The aim is a crystal among 12 crystals that contain arsenic whose maximum zone-centre phonon frequency without LO shift is 200.62 cm⁻¹, within 20.00 cm⁻¹. The maximum zone-centre phonon frequency without LO shift is obtained with SevenNet-0 in SevenNet for one candidate after another.

The table lists the bulk modulus of each candidate from earlier calculations.

```json
[
  {"candidate": "Na6BiAs", "structure": "P-6m2", "bulk modulus (GPa)": 17.12},
  {"candidate": "SmMn2AlAs", "structure": "I4mm", "bulk modulus (GPa)": 78.42},
  {"candidate": "AlIn2SbAs2", "structure": "P3m1", "bulk modulus (GPa)": 46.21},
  {"candidate": "In3SbAsP", "structure": "Imm2", "bulk modulus (GPa)": 42.52},
  {"candidate": "GaIn2As2N", "structure": "Imm2", "bulk modulus (GPa)": 51.90},
  {"candidate": "Cd2AsCl", "structure": "P3m1", "bulk modulus (GPa)": 24.94},
  {"candidate": "Rb2MoAsP", "structure": "Immm", "bulk modulus (GPa)": 45.50},
  {"candidate": "NaFeAsO4", "structure": "Pnma", "bulk modulus (GPa)": 66.78},
  {"candidate": "AlGa2AsP2", "structure": "Cm", "bulk modulus (GPa)": 75.17},
  {"candidate": "B6Sb5As", "structure": "P3m1", "bulk modulus (GPa)": 118.91},
  {"candidate": "In5SbAs2P2", "structure": "R3m", "bulk modulus (GPa)": 41.92},
  {"candidate": "Al2Ga5As6P", "structure": "R3m", "bulk modulus (GPa)": 64.19}
]
```

Earlier data on crystals that contain arsenic show that the maximum zone-centre phonon frequency without LO shift is mostly higher where the bulk modulus is higher. This holds for crystals that contain arsenic and directs the search.

Na6BiAs comes first and gives a maximum zone-centre phonon frequency without LO shift of 175.22 cm⁻¹.

With the value too low, the next candidate is Cd2AsCl, with a higher bulk modulus (24.94 GPa). It yields 201.02 cm⁻¹.

This crystal satisfies the target, and no further candidates are needed.